# Selection from crystals that contain bismuth by maximum zone-centre phonon frequency without LO shift

The search covers 9 crystals that contain bismuth, with a target maximum zone-centre phonon frequency without LO shift of 311 cm⁻¹ and a tolerance of 10 cm⁻¹. The maximum zone-centre phonon frequency without LO shift of one candidate at a time is calculated with PBEsol in VASP 6.6.1.

Earlier calculations give the following values of bulk modulus for the candidates.

```
candidate              bulk modulus (GPa)
In4BiP3 (P-43m)                     55.59
NaBeBi (P6_3/mmc)                   31.97
Bi2TeO2 (I4/mmm)                    80.79
K2AuBi (Cmcm)                       16.77
BiPO4 (I4_1/a)                     149.91
Al2InBiP2 (Cm)                      63.39
MgTlBi (P4/nmm)                     31.52
LiCuBi (half-Heusler)               48.31
BaSrBi (Imm2)                       25.90
```

In earlier results for crystals that contain bismuth, the maximum zone-centre phonon frequency without LO shift is mostly higher when the bulk modulus is higher. This relation is used to select the next candidate.

The first candidate is Al2InBiP2, with a calculated maximum zone-centre phonon frequency without LO shift of 430 cm⁻¹. The result is too high. The next candidate, LiCuBi, has a lower bulk modulus (48.31 GPa) and gives 305 cm⁻¹. The search ends here, since this crystal meets the target within the tolerance.